**Picking from indium-doped crystals a crystal with the right substitution energy**

Among 16 indium-doped crystals, the aim was to find one whose substitution energy is 2.85 eV, give or take 0.30 eV. Each candidate was calculated in turn with PET-OMat-S+D3(BJ), using UPET 0.3.1. For each candidate, the change in volume per atom is known from earlier work, and I've listed it below.

```
candidate   crystal structure                      defect  change in volume (%)
ZrTiO4                  I-4m2  In-doped, cell of 30 atoms                   3.1
SrHfSb2Te2               P4mm  In-doped, cell of 24 atoms                   0.8
ZnSnO3                    R32  In-doped, cell of 40 atoms                   0.5
SiGeSn2O8                Pmmm  In-doped, cell of 48 atoms                   0.7
Al5B2As5P2                R3m  In-doped, cell of 42 atoms                   1.1
Zn6SeS5                  P3m1  In-doped, cell of 36 atoms                   1.6
Hg3TeS2                  P3m1  In-doped, cell of 24 atoms                   0.5
TiPb2S6                 P-3m1  In-doped, cell of 36 atoms                  -1.6
ZrTiSn2O6                 R3m  In-doped, cell of 40 atoms                   0.7
WS2                       R3m  In-doped, cell of 48 atoms                   1.5
ZnSnP2                  I-42d  In-doped, cell of 32 atoms                   0.0
SnSiO4                   Cmmm  In-doped, cell of 24 atoms                   1.6
GeO2                   P3_121  In-doped, cell of 27 atoms                   2.6
HfSiC2                   P3m1  In-doped, cell of 36 atoms                   2.4
PbI2                   P6_3mc  In-doped, cell of 24 atoms                  -1.2
CaLu2S4                spinel  In-doped, cell of 28 atoms                  -0.9
```

Within indium-doped crystals, earlier results point to a higher substitution energy for those with a larger change in volume per atom in most cases, so I used that as a guide.

I started with In-doped SrHfSb2Te2, which came out at 0.41 eV.

Since the result is below the target, I picked In-doped HfSiC2, whose change in volume per atom is larger, at 2.4 %. It came out at 2.03 eV.

Being below the target, this pointed towards a larger change in volume per atom, so I took In-doped ZrTiO4 next, with a change in volume per atom of 3.1 %, and got 5.84 eV.

A straight line through the last two results puts the target at a change in volume per atom of about 2.6 %. Of those left, In-doped GeO2 comes nearest with 2.6 %, and it gave 2.94 eV.

This crystal fits the target, so no further candidates needed checking.